This search aims to find the biaxial strain in the (110) plane at which LaRhGe3 (I4mm) attains a density of 7.761 g/cm³, to within 0.020 g/cm³, using PBEsol calculations in the unnamed code. Runs were possible at -2.4, -1.2, 0, +1.2 and +2.4 % and at no other settings, which limits the question to these points.

The first run, at 0 %, gives 7.876 g/cm³. The value so far was too high. Because stretching a crystal usually lowers its density, the next run used +1.2 %, which gave 7.765 g/cm³. The value is therefore acceptable, and the search concludes after two runs in total.